Calculations with r2SCAN in VASP are used to find the biaxial strain in the (100) plane at which NaLaTi2O6 (P4/mmm) has a strain normal to the plane of −0.867 %, to within 0.100 %. The choice is limited to -2, -1, +1 and +2 %, because runs were possible only at these settings.

We start at −2 %, which gives 1.333 %. Up to this point the value was too high. It is known that a crystal that is stretched in a plane usually gets thinner across it, so the search moved to +1 % and obtained −0.631 %.

The direction was right, but the step was too small. A run further on, at +2 %, gives −1.236 %. The neighbouring settings +1 % and +2 % gave results on either side of −0.867 %, but neither came within the tolerance. The closer of the two was +1 %, with −0.631 %. A straight line between the two results reaches −0.867 % at about +1.4 %.